### Locating the uniaxial strain along z at which InAs (zinc blende) reaches a target shortest interatomic distance

Using r2SCAN in the unnamed plane-wave code, we look for the uniaxial strain along z at which the shortest interatomic distance of InAs (zinc blende) equals 2.657 Å to within 0.001 Å. The choice is limited to 0, +0.5, +1, +1.5, +2, +2.5 and +3 %. Runs at other settings are not possible.

We start at 0 % and obtain 2.646 Å. The result so far is too low, and stretching a crystal usually moves its atoms apart. On that basis the search continues with +0.5 %, which returns 2.650 Å.

Following a straight line through the last two runs leads to roughly +1.38 %. The closest available setting, +1.5 %, yields 2.659 Å. The runs at +0.5 % and +1.5 % fall on either side of the target. We therefore run at +1 %, between them, and get 2.654 Å. Neither +1 % nor +1.5 % gives a result within the tolerance, although the target of 2.657 Å lies between them and they are adjacent among the available settings. The closer of the two is +1.5 %, with 2.659 Å. Drawing a straight line between their results gives an estimate of about +1.30 % for the target.